Target density of states near the Fermi level for MnCo2Si (Heusler) through adjustment of the share of Co replaced by Fe

The target is a density of states near the Fermi level of 0.547 states/eV per atom for MnCo2Si (Heusler), with a tolerance of 0.005 states/eV per atom. We vary the share of Co replaced by Fe and calculate each setting with LDA in VASP. For this question the available settings are 0, 6.25, 12.5 and 25 %. Intermediate values cannot be run.

At 12.5 %, the first calculation gives 0.579 states/eV per atom. The value is above the target. With only one point we cannot tell the direction, so we try 0 % next and get 0.527 states/eV per atom. Following a straight line through the last two runs leads to roughly 4.8 %. The closest available setting, 6.25 %, yields 0.545 states/eV per atom. This meets the target of 0.547 states/eV per atom within the tolerance, so no further runs are needed.